**Search over biaxial strain in the (100) plane for a wanted density of FeCu2SnSe4 (Fmm2)**

Sought: the biaxial strain in the (100) plane at which FeCu2SnSe4 (Fmm2) has a density of 5.570 g/cm³, within 0.007 g/cm³. Calculations with MACE-MPA-0 in MACE. The available settings are limited to -2.4, -1.6, -0.8 and 0 %.

Run 1 at -0.8 %: 5.482 g/cm³. Current value: too low. Because stretching a crystal usually lowers its density, the search moves to -1.6 % and obtains 5.526 g/cm³.

The last two runs, joined by a straight line, put the target near -2.40 %. At -2.4 %, the closest setting available: 5.570 g/cm³. The search is complete after three runs, as this result lies within tolerance.

Below are all runs, in the order they were made.

| strain (%) | density (g/cm³) |
|---|---|
| -0.8 | 5.482 |
| -1.6 | 5.526 |
| -2.4 | 5.570 |